Screening of films that contain oxygen for a target value of electron affinity

A crystal with an electron affinity of 4.06 eV, within a tolerance of 0.10 eV, is sought among 13 films that contain oxygen. Calculations are performed one crystal at a time, with HSE03 in the unnamed code. These calculations start from structures relaxed with a different method, PBEsol.

Values of band gap from earlier calculations are given for all candidates in the following table.

| candidate | crystal structure | film | band gap (eV) |
|---|---|---|---|
| Zn2CuGeO4(110) | – | 8 Å, Ge at the surface | 2.3 |
| Y2Hf2O7(010) | C2/m | 9.4 Å | 4.8 |
| Li10V3Al5Co2O20(100) | – | 10 Å, Co at the surface | 0.4 |
| MgCdO2(10-10) | R-3m | 4.5 Å | 0.2 |
| ScInO3(11-20) | R3c | 10.8 Å | 3.3 |
| HfO2(100) | P4_2/nmc | 7.1 Å | 5.1 |
| Ta2O5(010) | Cmmm | 19.5 Å | 2.1 |
| ScZnGaO4(11-20) | R3m | 8.2 Å | 3.9 |
| NbVO5(010) | Cm | 5.5 Å | 2.9 |
| Li2NbBiO6(11-20) | R-3 | 5.2 Å | 2.4 |
| Y2Si2O7(110) | C2/m | 5.4 Å | 5.0 |
| ZnCdO2(11-20) | P3m1 | 10.1 Å | 1.8 |
| AlBiO3(11-20) | R-3 | 7.6 Å | 3.6 |

In earlier results for films that contain oxygen, the band gap and the electron affinity mostly move in opposite directions: a larger band gap goes with a smaller electron affinity. This trend is used in selecting the next candidate.

A first calculation for Ta2O5(010) gave an electron affinity of 4.38 eV.

As the last result is too high, Li2NbBiO6(11-20), with a larger band gap (2.4 eV), was calculated next and gave 5.28 eV.

Contrary to expectation, Li2NbBiO6(11-20) gave a result further from the target, so the band gap cannot serve as the sole guide. Further candidates are considered. To bring the value down, the search moved to a larger band gap: ScZnGaO4(11-20), with 3.9 eV, gave 2.81 eV.

A linear estimate from the last two points places the target near a band gap of 3.1 eV. The closest remaining candidate is ScInO3(11-20), at 3.3 eV, which yielded 4.11 eV.

This is within the tolerance of the target, so this crystal is the one sought, and the search was ended after four runs.